For AlB6N7 (Fmm2), the pressure giving a lattice parameter b of 18.2918 Å within 0.0020 Å is searched for, using PBE+D3(BJ) as implemented in VASP. The settings considered here are restricted to 0, 1, 2 and 4 GPa.

The search is begun at 0 GPa, where 18.3104 Å is found. It is known that pressure usually shortens the lattice parameters. With the current value too high, the calculation was therefore repeated at 1 GPa, which yielded 18.3015 Å. From a straight line through the two most recent results, the target is expected at about 2.1 GPa. The run is made at 2 GPa, the nearest available setting, and gives 18.2930 Å. With this value, the target of 18.2918 Å is met within the tolerance, so the search was ended after three runs.

All runs described above are listed in the table below in the order in which they were performed.

| pressure (GPa) | b (Å) |
|---|---|
| 0 | 18.3104 |
| 1 | 18.3015 |
| 2 | 18.2930 |